Among 11 crystals that contain phosphorus, one with a band gap of 1.51 eV to within 0.08 eV is sought. Candidates are calculated one after another, using HSE06@PBE in GPAW. Structural relaxation preceded the calculations and was carried out with PBE. The following table lists the mean atomic mass, already known, for each candidate.

| candidate | mean atomic mass (u) |
|---|---|
| AlGa4Sb3P2 (Cm) | 73.31 |
| AlGa2P3 (C222_1) | 43.23 |
| Y2Si3P4O3 (P-42_1m) | 36.16 |
| Al3Ga3AsP5 (P1) | 43.33 |
| AlPO4 (P3_121) | 20.33 |
| Ga2AsP (P2/m) | 61.34 |
| Al2GaAs2P (I-4m2) | 50.75 |
| Ga3InP4 (P3m1) | 55.99 |
| Ga5InAs5P (Cm) | 72.42 |
| Ca2SbPO6 (Fm-3m) | 32.89 |
| Mg2PBr (R3m) | 39.87 |

Earlier results for crystals that contain phosphorus show that those with a higher mean atomic mass mostly have a smaller band gap. This guides the choice of candidates. Starting with AlGa2P3, the calculated band gap is 2.31 eV. Since the value exceeds the target, the search moves to a higher mean atomic mass and takes Al2GaAs2P (50.75 u). Its result is 2.03 eV. Joining the two latest results by a straight line gives a mean atomic mass of roughly 64.72 u for the target. Among those left, Ga2AsP, with 61.34 u, lies nearest. Its result is 0.94 eV. A straight line through the last two results places the target at a mean atomic mass of about 55.80 u. Of the remaining candidates, Ga3InP4 comes closest, at 55.99 u, and gives 1.55 eV. The value is within the tolerance of the target, so this is the crystal that was looked for, and four runs were needed.